You vary the thickness of a hydrogen-capped film with (10-10) faces for GeC (wurtzite) until its ionisation energy comes to 4.34 eV within 0.01 eV. The calculations run in GPAW 26.7.0 with PBEsol. You can run the calculation only at 5.6, 8.4, 11.2 and 14 Å.

Run one uses 8.4 Å and returns 4.44 eV. That is too high, and one run does not show which way to go, so the second run uses 14 Å. It gives 4.34 eV. This lies within the tolerance, so the search stops.